## Finding the biaxial strain in the (001) plane that gives Ta3NbO10 (Cm) a chosen band gap

At which biaxial strain in the (001) plane does Ta3NbO10 (Cm) reach a band gap of 2.254 eV, within 0.020 eV? We determine this by r2SCAN+rVV10 calculations with VASP. Before these calculations, all structures were relaxed with HSE06. For this question, only the settings -1.6, -0.8, 0, +0.8 and +1.6 % are open to us in the runs.

At 0 %, the first calculation gives 2.392 eV. The result lies above the target. Since one run gives no direction, we probe at +1.6 % and get 2.254 eV. This lies within the tolerance around the target of 2.254 eV, so the search ends after two runs.